Search among 11 crystals of space group Amm2 for a degree of spin polarisation near the Fermi level of 84 %, within 2 %. Each degree of spin polarisation near the Fermi level is calculated separately, with LAK in VASP. The atomic positions and cells were relaxed with PBEsol before this step. Known beforehand: the mean atomic mass of every candidate.

| candidate | mean atomic mass (u) |
|---|---|
| Fe3Pt2Re3 | 139.5 |
| VWO5 | 45.0 |
| Fe3Pd2Re3 | 117.4 |
| Fe2CoNi2Pd3 | 75.9 |
| CrW2CO2 | 77.3 |
| Mn3W3B4 | 76.0 |
| Co4NiPd3 | 76.7 |
| Fe4Co2NiPt | 74.4 |
| CrW2As2C | 96.9 |
| Fe2Ni2Pd3Pt | 92.9 |
| VPb2SbO6 | 68.3 |

Earlier data on crystals of space group Amm2 help here. Those with a higher mean atomic mass tend to have a lower degree of spin polarisation near the Fermi level. So the mean atomic mass points to the next candidate. The first candidate is CrW2As2C. Its degree of spin polarisation near the Fermi level comes out at 48 %. Too low. Next comes a crystal with a lower mean atomic mass, VPb2SbO6 (68.3 u). Result: 85 %. The result is within the tolerance. The search ends with this crystal.